### Finding a wanted mean nearest-neighbour distance among crystals that contain zinc

The task is to find, among 11 crystals that contain zinc, one with a mean nearest-neighbour distance of 2.09 Å, to within 0.04 Å. Each candidate needs its own SevenNet-0 calculation in SevenNet 0.13.0. You start from the known mean atomic masses of the candidates, listed below.

```
candidate          mean atomic mass (u)
Mg2ZnO3 (P-6m2)                   27.00
Ba4ZnCdSn2 (R-3m)                120.57
ScZnGaO4 (R3m)                    34.87
ZnMoN2 (P6_3/mmc)                 47.34
MgSc4ZnO8 (F-43m)                 28.39
Zn2SeS (P3m1)                     60.45
MgZnHgTe3 (Pm)                   112.18
MgZn2 (P6_3/mmc)                  51.69
Mg6ZnSn (P4/mmm)                  41.24
ZnHg2Te3 (P3m1)                  141.56
MgZnSi2O6 (R3)                    24.18
```

The choice follows a trend from earlier results for crystals that contain zinc. Where the mean atomic mass is higher, the mean nearest-neighbour distance is mostly larger as well.

Mg6ZnSn comes first, with a mean nearest-neighbour distance of 3.06 Å.

That is too high, so the next candidate has a lower mean atomic mass: Mg2ZnO3, with 27.00 u. It gives 2.03 Å.

A straight line through the two latest results reaches the target at a mean atomic mass of about 27.83 u. The best match left is MgSc4ZnO8 (28.39 u), and it yields 2.07 Å.

That matches the target of 2.09 Å, and the search ends after three runs.